Which of 12 crystals that contain aluminium has a longitudinal speed of sound of 5.58 km/s, within 0.10 km/s? The longitudinal speed of sound is calculated with SevenNet-l3i5 in SevenNet 0.13.0, one candidate at a time.

The volume per atom of each candidate is known from earlier calculations:

| candidate | structure | volume per atom (Å³) |
|---|---|---|
| Al3AgAs2Se2 | P-4m2 | 24.6 |
| KZr2AlO6 | Amm2 | 18.9 |
| Al8AsP7 | P3m1 | 21.1 |
| SrLiAl | P6_3/mmc | 28.3 |
| Sc3AlCd2O8 | R-3m | 12.7 |
| Al4CoNiPt2 | Pm | 13.5 |
| Al3Ni2Rh | P-3m1 | 12.7 |
| Y6Al2O | Fm-3m | 24.3 |
| Al6NiRh2Ru3 | Immm | 13.3 |
| AlGa6N7 | C2/m | 9.6 |
| Al8As7P | P3m1 | 23.1 |
| AlFe3O6 | R3 | 10.1 |

For crystals that contain aluminium, earlier results link a larger volume per atom mostly to a lower longitudinal speed of sound. The search uses this to choose candidates.

Starting with Sc3AlCd2O8 gives 6.71 km/s. The result is too high, so KZr2AlO6 follows, with a larger volume per atom of 18.9 Å³. It yields 5.61 km/s. This crystal meets the target 5.58 km/s within the tolerance and ends the search after two runs.